Which of 8 films that contain iodine has an electron affinity of 3.809 eV, within 0.060 eV? To answer this, we calculate the electron affinity of one candidate after another with HSEsol in VASP 6.6.1. The crystal structures used here had previously been relaxed with PBE.

Earlier calculations provide the band gap for every candidate. These values are collected below.

```
candidate,crystal structure,film,band gap (eV)
CsRbI2(110),–,"11 Å, Rb at the surface",4.274
CsI(110),–,"11 Å, Cs at the surface",4.384
BiSeI(010),Pnma,8.4 Å,2.595
CsTlI2(110),–,"11 Å, Tl at the surface",3.570
CsKI2(110),–,"11 Å, K at the surface",4.230
CsPbI3(010),Pnma,7.3 Å,3.464
KI(110),CsCl type,9.2 Å,3.886
Y3C2I(11-20),P-3m1,3.7 Å,0.373
```

Since earlier results for films that contain iodine show that a larger band gap mostly accompanies a smaller electron affinity, we let the band gap guide the choice.

We begin with KI(110), for which the calculation gives 1.819 eV. As the result is too low, we proceed to BiSeI(010), whose band gap of 2.595 eV is smaller. The calculation gives 3.784 eV. The value is within the tolerance of the target, and this crystal is the one sought.